The aim is to find the biaxial strain in the plane normal to [001] at which HfO2 (P2_1/c) attains a volume per atom of 11.24 Å³ (tolerance 0.04 Å³). Calculations with r2SCAN in the unnamed code are used to answer this. Results can be obtained at -2.65, -0.62, -0.47, 0 and +3.97 %. Intermediate or additional settings are not available.

The search begins at 0 %, which gives 11.53 Å³. At this stage the result is too high. It is known that stretching a crystal usually gives it more volume. The search therefore moves to −0.62 %, where the value is 11.46 Å³. On a linear estimate from the last two runs, about −2.57 % is required. The run at −2.65 %, closest to this, gives 11.23 Å³. This lies within the tolerance, and the search ends here.